Among 9 films that contain gallium, we search for an ionisation energy of 5.53 eV, with a tolerance of 0.09 eV. The ionisation energy is calculated for one candidate after another, with PW91 in GPAW 26.7.0. The relaxation of the structures was done beforehand, with PBEsol.

Earlier calculations give the band gap for each candidate. They are listed in the table below.

| candidate | crystal structure | film | band gap (eV) |
|---|---|---|---|
| AlGaO3(11-20) | R-3 | 9.8 Å | 2.3 |
| Al5GaN6(10-10) | P31m | 14.1 Å | 3.0 |
| GaAlAs2(11-20) | R3m | 18.0 Å | 0.9 |
| GaPO4(100) | I-4 | 7.4 Å | 3.2 |
| AlGaInAs3(100) | – | 8 Å, As at the surface | 1.0 |
| ScGaN2(11-20) | P3m1 | 10.1 Å | 2.0 |
| Ga2O3(100) | C2/m | 17.9 Å | 2.3 |
| Ga2PN(11-20) | P3m1 | 5.3 Å | 1.1 |
| Ga2InN3(110) | Cmc2_1 | 9.9 Å | 1.1 |

Earlier results for films that contain gallium show a trend. Those with a larger band gap mostly have a higher ionisation energy. I used this to choose the next candidate. We start with GaPO4(100). The result is 8.62 eV. That value is too high. We move to a smaller band gap and take Ga2PN(11-20), whose band gap is 1.1 eV. The result is 5.44 eV. The value is close enough to 5.53 eV. This crystal is the answer.